### Which of the crystals of two elements has the wanted bulk modulus

The task is to find a crystal with a bulk modulus of 67.91 GPa, within 8.00 GPa, among 15 crystals of two elements. Calculations run one by one with PBEsol in the unnamed code.

Earlier calculations give the mean nearest-neighbour distance for every candidate. These values are listed here.

```
candidate,mean nearest-neighbour distance (Å)
Co2C (Pnnm),1.877
HfRu (CsCl type),2.780
YH2 (fluorite),2.231
ZnCo (P6/mmm),2.433
CrPt4 (I4/m),2.697
Pt2Bi3 (P6_3/mmc),2.831
LuIn3 (Cu3Au type),3.198
Fe3Si (Pm-3n),2.286
RhSi (P2_13),2.475
Th3Sc (Cu3Au type),3.450
NiPd3 (Cu3Au type),2.682
LaAg (CsCl type),3.250
HfC (zinc blende),2.163
RbBi2 (cubic Laves),3.564
LiCu2 (P6/mmm),2.413
```

Guide for this search: among crystals of two elements, those with a larger mean nearest-neighbour distance mostly have a lower bulk modulus. This comes from earlier results. YH2 is calculated first. It gives 87.34 GPa. The value is too high, so the search moves to a larger mean nearest-neighbour distance. Fe3Si has 2.286 Å, and its result is 200.46 GPa. Unexpected: Fe3Si ends up further from the target. The mean nearest-neighbour distance is not the whole story. The search continues. Since the value lies above the target, we choose LuIn3 for its larger mean nearest-neighbour distance, 3.198 Å. Its result is 62.93 GPa. This is the crystal that was looked for. The search ends here.